At which pressure does the minimum direct gap of AlCl3 (C2/m) reach 5.808 eV, within 0.010 eV? This section answers the question with r2SCAN calculations in VASP 6.6.1. Structural relaxation preceded these calculations and was performed with PBE+D3(BJ). Calculations are available only at 0, 1, 2 and 4 GPa.

At 0 GPa, the starting point, the value is 5.903 eV. A value that is too high at the extreme setting of the range leaves only one direction open. The search continued with 2 GPa and obtained 5.743 eV. From a linear estimate through the last two points, the target lies at about 1.2 GPa. The next run therefore uses 1 GPa and gives 5.813 eV. This satisfies the tolerance around the target 5.808 eV, and the search concludes after three runs.